We seek the share of Bi replaced by As for which the calculated lattice parameter c of Bi (R-3m) equals 10.77 Å within 0.05 Å. All runs use PBEsol in VASP. Runs can be carried out at 0, 12.5, 62.5, 87.5 and 100 %, and at no other setting.

The search starts at 0 %. The result there is 11.74 Å. An extreme setting was used first, and the value it produced is above the target. Because no setting lies further out, the search proceeds inward to 62.5 %, which gives 10.80 Å. The result lies within the tolerance of the target value, and the search stops after two runs.